To find the crystal among 11 crystals of two elements whose band gap is 3.9 eV, within 0.2 eV, the candidates were calculated one by one with VASP 6.6.1 at the G0W0@PBE level. These calculations start from crystal structures which had been relaxed with LDA beforehand.

For each candidate, the mean atomic mass is already known, as shown in the table below.

| candidate | structure | mean atomic mass (u) |
|---|---|---|
| KF | rock salt | 29 |
| MgO | P6_3/mmc | 20 |
| K2S | antifluorite | 37 |
| HfO2 | P2_1/c | 70 |
| BAs | zinc blende | 43 |
| CaS | rock salt | 36 |
| KCl | CsCl type | 37 |
| MgO | zinc blende | 20 |
| SnO2 | P4_2/mnm | 50 |
| GeO2 | I4_1/amd | 35 |
| SiO2 | rutile | 20 |

Among crystals of two elements, previous results suggest that when the mean atomic mass is higher, the band gap is mostly smaller, so this relation was used to select candidates. The first candidate is MgO (zinc blende), whose band gap comes out as 6.0 eV. This is too high, so the next candidate should have a higher mean atomic mass: GeO2, with a mean atomic mass of 35 u, which gives 5.0 eV. According to a straight line through the last two results, a mean atomic mass of about 52 u should meet the target. The closest of the remaining crystals is SnO2, with 50 u, which gives 2.7 eV. Drawing a straight line through the last two results, the target would be reached at a mean atomic mass of about 42 u, so the nearest remaining candidate, BAs (43 u), was calculated next and gives 1.8 eV. Against the rule of thumb, BAs moved the result further from the target, which shows that the mean atomic mass alone does not decide the outcome, and the search goes on. Since the result is too low, I chose a crystal with a lower mean atomic mass next, namely CaS (36 u), and it gives 4.0 eV. This is close enough to the target of 3.9 eV, so this crystal is the one that was sought, found after five runs.